The minimum optical phonon frequency of HfNiSi (half-Heusler) depends on the pressure. Target: 241.14 cm⁻¹, tolerance 2.00 cm⁻¹. Each run is a PBE calculation in Quantum ESPRESSO. Results can be obtained only for 0, 4, 8 and 16 GPa.

First run, at 16 GPa: 270.23 cm⁻¹. Too high on the first run, which used an end setting. The remaining settings all lie on one side. Next: 8 GPa. Result: 254.26 cm⁻¹.

A straight line through the last two runs reaches the target at about 1.4 GPa. The nearest available setting is 0 GPa. It gives 235.10 cm⁻¹. By a straight line through the last two results, the target lies at about 2.5 GPa. Closest setting: 4 GPa. It gives 245.53 cm⁻¹. The target 241.14 cm⁻¹ sits between the results for 0 GPa and 4 GPa. These settings are neighbours, and no setting lies between them. Neither result is within the tolerance. Best result: 245.53 cm⁻¹, from 4 GPa. Estimated crossing point on a straight line: about 2.3 GPa.

The table gives every run described above, in order of execution.

| pressure (GPa) | min. optical phonon at Γ (cm⁻¹) |
|---|---|
| 16 | 270.23 |
| 8 | 254.26 |
| 0 | 235.10 |
| 4 | 245.53 |